Target electron affinity in films that contain antimony: candidate search

13 films that contain antimony are candidates. Goal: electron affinity 3.8 eV within 0.1 eV. The electron affinity of each is computed in turn with PBE in VASP 6.6.1.

The band gap of each candidate is known from earlier calculations:

```json
[
  {"candidate": "Al2GaSbAs2(010)", "crystal structure": "Cm", "film": "6.3 Å", "band gap (eV)": 0.3},
  {"candidate": "Al2Ga2SbAs3(11-20)", "crystal structure": "R3m", "film": "4.1 Å", "band gap (eV)": 1.7},
  {"candidate": "Li4CuAgSb2(11-20)", "crystal structure": "R3m", "film": "4.6 Å", "band gap (eV)": 0.4},
  {"candidate": "Ga2SbP(11-20)", "crystal structure": "P3m1", "film": "6.2 Å", "band gap (eV)": 0.4},
  {"candidate": "GaSb(001)", "crystal structure": "Pa-3", "film": "3.8 Å", "band gap (eV)": 1.3},
  {"candidate": "Al4SbAsP2(010)", "crystal structure": "Cm", "film": "6.1 Å", "band gap (eV)": 0.2},
  {"candidate": "Ga4In2SbAsP4(100)", "crystal structure": "–", "film": "8 Å, Sb at the surface", "band gap (eV)": 1.1},
  {"candidate": "Ga2SbAsP2(100)", "crystal structure": "Imm2", "film": "3.9 Å", "band gap (eV)": 0.2},
  {"candidate": "InSb3Te4Se2(010)", "crystal structure": "Cm", "film": "8.4 Å", "band gap (eV)": 1.1},
  {"candidate": "Bi2SbAs(11-20)", "crystal structure": "–", "film": "9 Å, As at the surface", "band gap (eV)": 0.2},
  {"candidate": "BaCd2BiSb(11-20)", "crystal structure": "P3m1", "film": "9.9 Å", "band gap (eV)": 0.4},
  {"candidate": "Sb4Te3Se3(010)", "crystal structure": "C2/m", "film": "4.2 Å", "band gap (eV)": 1.5},
  {"candidate": "In4SbAs3(11-20)", "crystal structure": "P3m1", "film": "8.9 Å", "band gap (eV)": 0.9}
]
```

The choice relies on earlier results for films that contain antimony: where the band gap is larger, the electron affinity is mostly smaller.

The search begins with Al2Ga2SbAs3(11-20), which gives 3.6 eV. That is too low. Next comes a crystal with a smaller band gap: Sb4Te3Se3(010), at 1.5 eV. It gives 3.6 eV. Below target. GaSb(001), whose band gap is smaller at 1.3 eV, gives 3.9 eV. This crystal satisfies the search for 3.8 eV. Total: three runs.